## Finding the strain along [0001] under uniaxial stress at which NbAl10W (R-3) reaches the wanted mean nearest-neighbour distance

To see where the mean nearest-neighbour distance of NbAl10W (R-3) comes to 2.7032 Å within 0.0030 Å, I varied the strain along [0001] under uniaxial stress and calculated each case with PBEsol in VASP 6.6.1. Of all the settings, only -2, -1, 0, +1 and +2 % are open to me for runs.

I began with 0 %, which gave 2.7140 Å. The last result was too high, and since stretching a crystal usually moves its atoms apart, −1 % was the sensible next setting. That run gave 2.7018 Å. That falls within the tolerance, so I did not need further runs. It took two runs in all. From an interpolation between the runs, I'd put the point of exactly 2.7032 Å at roughly −0.89 %.